We ask which of 11 crystals of space group R3m has a maximum zone-centre phonon frequency without LO shift of 276 cm⁻¹, within 10 cm⁻¹. The maximum zone-centre phonon frequency without LO shift is calculated with PBEsol+D3(BJ) in SIESTA, one candidate at a time.

Earlier calculations provide the bulk modulus for all of the candidates, summarised in the table that follows.

| candidate | bulk modulus (GPa) |
|---|---|
| AlGaPN | 114.85 |
| GaInSe2 | 36.49 |
| In2SeS | 35.84 |
| ZnAlAsSe | 69.75 |
| GaInS2 | 40.93 |
| MgGeN2 | 138.43 |
| AlHgAsSe | 66.94 |
| MgCd3Se2S2 | 60.06 |
| Mg4CdTeS4 | 54.08 |
| MgHg3Se2S2 | 59.90 |
| Al2SbAs | 64.43 |

The choice of candidates is guided by earlier results for crystals of space group R3m, in which a higher bulk modulus usually came with a higher maximum zone-centre phonon frequency without LO shift. The search starts with ZnAlAsSe, whose maximum zone-centre phonon frequency without LO shift is found to be 385 cm⁻¹. Being above the target, this result leads us to GaInS2, which has a lower bulk modulus of 40.93 GPa. The calculation returns 339 cm⁻¹. As the value is too high, the next candidate should have a lower bulk modulus. For In2SeS, with 35.84 GPa, the calculation gives 275 cm⁻¹. This crystal is therefore the one being looked for, and the search stops.